The task is to find, among 17 crystals that contain tantalum, one with an elastic constant C33 of 146 GPa, within 20 GPa. Candidates are calculated one by one with MACE-MPA-0 in MACE 0.3.16.

The table lists the volume per atom of each candidate from earlier calculations.

| candidate | structure | volume per atom (Å³) |
|---|---|---|
| YTaSiGeO8 | I-4m2 | 11.91 |
| TiTaNbRu9 | P4mm | 14.79 |
| TaSi5C6 | P3m1 | 11.20 |
| TaCo3Ru2 | P3m1 | 13.19 |
| ZrTa | R-3m | 20.45 |
| BaTa2PbO6 | P4/mmm | 13.97 |
| TaNbN2 | P4/mmm | 11.04 |
| LuTaN2 | P6_3/mmc | 11.49 |
| TaNbMoC3 | I4mm | 11.11 |
| Ta3VC2 | P6_3/mmc | 13.38 |
| Ta2Co9Mo | R3m | 11.96 |
| TaNiSi4 | R-3m | 14.64 |
| HfTaNbC3 | I4mm | 11.68 |
| TaNbV2C4 | P4/mmm | 10.25 |
| K2TaBiO6 | P4/mmm | 14.29 |
| Ta3Te4 | P6_3/m | 25.83 |
| ZrHfTaN3 | P-3m1 | 11.57 |

We rely on a trend seen in crystals that contain tantalum. There, the elastic constant C33 is mostly lower when the volume per atom is larger. The trend applies only to crystals that contain tantalum. The first candidate is Ta2Co9Mo. Its elastic constant C33 comes out at 408 GPa. Since the result is too high, the next choice is ZrTa, with a larger volume per atom of 20.45 Å³. The calculation gives 153 GPa. Its result lies within the tolerance of the target value, 146 GPa. This crystal is the one sought.